The search covers 9 crystals that contain magnesium. The goal is a band gap of 0.746 eV, within 0.070 eV. Each candidate is calculated in turn with PBE in CP2K.

For each candidate, the formation energy is already known from earlier calculations. The values follow.

| candidate | formation energy (eV/atom) |
|---|---|
| Mg3Zn2O5 (Immm) | -2.1216 |
| MgAg2SiS4 (Pmn2_1) | -0.6530 |
| Mg3Cd2O5 (I-4m2) | -1.8937 |
| Mg3Sn3Se2S4 (P2/c) | -0.8232 |
| BaMgGe (P4/nmm) | -0.5434 |
| CaMg2Sb2 (P-3m1) | -0.7004 |
| LiMg2P2 (I4/mmm) | -0.3115 |
| Mg2PCl (P3m1) | -1.0331 |
| Ca2MgGe2Pb (I-4) | -0.2875 |

In crystals that contain magnesium, formation energy and band gap mostly move in opposite directions, according to earlier results. So a higher formation energy points to a smaller band gap. This guides the choice. The first candidate is Mg3Zn2O5. Its band gap comes out at 2.468 eV. The value is too high. So the next pick is Mg3Sn3Se2S4, whose formation energy is higher, at -0.8232 eV/atom. It gives 0.765 eV. This crystal is the one sought. No further candidates need checking.